This section searches 10 crystals that contain indium for one whose formation energy is -0.1272 eV/atom, within 0.0200 eV/atom. Each candidate is calculated separately with LDA in CP2K. Values of volume per atom from earlier calculations are available for all candidates and are given below.

\begin{tabular}{lrr}
\hline
candidate & structure & volume per atom (Å³) \\
\hline
GaIn2As2P & Cm & 24.8 \\
AlIn3S4 & I-42m & 22.5 \\
InAgTeS & I2\_12\_12\_1 & 27.5 \\
In3SbP2 & I-4m2 & 27.6 \\
In5As4P & R3m & 27.1 \\
AlGa2InAs4 & Pm & 23.5 \\
InTe & P6\_3/mmc & 34.5 \\
YInN2 & P4/mmm & 13.3 \\
In4Sb3As & P-43m & 32.2 \\
GaInN2 & Pmc2\_1 & 13.1 \\
\hline
\end{tabular}

The choice was guided by a trend found in earlier results for crystals that contain indium: where the volume per atom is larger, the formation energy is mostly higher as well.

The first candidate is InAgTeS, with a calculated formation energy of -0.3409 eV/atom.

To raise the result, a candidate with a larger volume per atom is selected: In4Sb3As (32.2 Å³), giving -0.1229 eV/atom.

This crystal is therefore the one sought.